Goal: among 10 crystals that contain oxygen, find one whose density is 10.647 g/cm³ within 0.200 g/cm³. Calculations use vdW-DF-cx in SIESTA, one crystal at a time.

The table lists the known mean atomic mass of every candidate.

| candidate | mean atomic mass (u) |
|---|---|
| TaSbO5 (Pmma) | 54.67 |
| NiCuO2 (C2/m) | 38.56 |
| Mg2Cd3O5 (I-4m2) | 46.58 |
| Al2GaInO6 (R3) | 33.45 |
| CrWO6 (Imma) | 41.48 |
| ZrO2 (fluorite) | 41.07 |
| WSnO5 (I4mm) | 54.65 |
| LiCoO2 (R-3m) | 24.47 |
| PtSeO (P3m1) | 96.68 |
| TiTaPb2O6 (P4/mmm) | 73.92 |

Earlier results show a trend for crystals that contain oxygen. A higher mean atomic mass usually comes with a higher density. We choose candidates with this in mind.

First candidate: NiCuO2, with 6.278 g/cm³. This is too low, so we pick a crystal with a higher mean atomic mass: PtSeO, at 96.68 u. It gives 10.774 g/cm³. This crystal is the one we were looking for.